Goal: a minimum direct gap of 1.596 eV ± 0.007 eV for Ga2AsP (P-4m2), by varying the biaxial strain in the (001) plane. Calculations: r2SCAN, GPAW. Only the settings -3, -2, -1 and 0 % are available for runs.

Start at 0 %, which gives 1.547 eV. With the extreme setting the value is too low, which leaves settings on one side only. −2 % comes next and gives 1.649 eV. A straight line through the last two runs reaches the target near −1.0 %. The nearest available setting, −1 %, gives 1.601 eV. This is within the tolerance of the target, so the search ends.